## Finding the biaxial strain in the (111) plane that gives BN (zinc blende) a target birefringence

Find the biaxial strain in the (111) plane for which the birefringence of BN (zinc blende) is -0.0163, to within 0.0030. The birefringence comes from PBEsol calculations in VASP. The available settings are -2, -1, 0, +1 and +2 %. There are no runs at any other setting.

The first run is at +2 % and gives -0.0327. Too low at an extreme setting means the search can only move one way. The next run uses +1 % and returns -0.0162.

That is within the tolerance, so the search stops here. For exactly -0.0163, interpolation between runs gives about +1.01 %.